The task: find, among 8 crystals that contain aluminium, a crystal whose band gap is 3.314 eV within 0.100 eV. We run PBE in Quantum ESPRESSO 7.5, one candidate at a time. Here is the volume per atom of each candidate, as found in earlier calculations.

| candidate | structure | volume per atom (Å³) |
|---|---|---|
| AlIn2BO6 | R32 | 11.676 |
| Sc2AlGaN4 | Pmm2 | 12.071 |
| TiAl | WC type | 16.706 |
| Al3GaO6 | R3 | 9.102 |
| Al3CuAg | P3m1 | 16.542 |
| Sr2AlBiO6 | Fm-3m | 13.009 |
| Al7Rh3WMo | P312 | 14.922 |
| LaLuAl2O6 | P4/mmm | 10.467 |

We can use what is known for crystals that contain aluminium. In earlier results, those with a larger volume per atom mostly had a smaller band gap, so that is how we pick.

1. The first candidate is AlIn2BO6, and its band gap comes out as 2.148 eV.
2. Below the target, so a smaller volume per atom is next: LaLuAl2O6 with 10.467 Å³. Result: 3.266 eV.

This is the crystal we were after, found after two runs.